Lattice parameter c of Zr2Ge2TeO (P4mm) as a function of pressure

Search over pressure for Zr2Ge2TeO (P4mm). Goal: lattice parameter c = 8.89 Å within 0.01 Å. Runs: PBE, VASP 6.6.1. Runs are available only at 0, 2.5, 5, 7.5 and 10 GPa.

At 0 GPa: 9.08 Å. Value so far is too high. Since pressure usually shortens the lattice parameters, the next setting is 5 GPa, which gives 8.91 Å. Still short of the target. Further on at 7.5 GPa gives 8.85 Å. The two neighbouring settings 5 GPa and 7.5 GPa bracket the target of 8.89 Å, yet both results are outside the tolerance, so the search stops here. Nearest result: 8.91 Å, for 5 GPa. Linear estimate of where the target would be reached: 5.8 GPa.